At what pressure does the change in volume per atom of CdSnO2 (P4/nmm) reach -1.312 %, to within 0.200 %? In this example we answer that question with rVV10 calculations in the unnamed plane-wave code. You cannot pick any setting you like, though. A run can be carried out at 0.5, 1, 1.5 and 2 GPa only.

Starting at 1 GPa, we obtain -2.728 %. That is too low, and a single run cannot tell us which way to go, so we make a second run at 0.5 GPa. It gives -1.438 %. That is close enough to the target of -1.312 %, and we can stop.